A target effective hole mass among crystals of space group F-43m

Let's search 9 crystals of space group F-43m for one whose effective hole mass comes to 2.39 mₑ, within 0.08 mₑ, calculating one candidate at a time with r2SCAN in VASP 6.6.1.

So we start from what earlier calculations give for the band gap of each candidate:

| candidate | band gap (eV) |
|---|---|
| SrTiGaIr | 0.6 |
| Cr4CdCoO8 | 1.7 |
| LiZrAlPd | 1.0 |
| LiHfAlPd | 0.9 |
| LaTiAlPbO6 | 2.9 |
| LiTiAlPd | 0.9 |
| MgZnGa4O8 | 3.5 |
| CsLiMoS4 | 1.8 |
| AlGa6InSb8 | 0.4 |

Because earlier results for crystals of space group F-43m show a larger band gap mostly paired with a larger effective hole mass, the band gap guides which candidate to try. The search opens with AlGa6InSb8, with an effective hole mass of 0.06 mₑ. This undershoots. The search turns to LaTiAlPbO6, whose band gap is larger at 2.9 eV. The result is 0.93 mₑ. Below the target. Next is MgZnGa4O8, whose band gap is larger at 3.5 eV, giving 2.43 mₑ. Here we have it: this crystal is the one we wanted.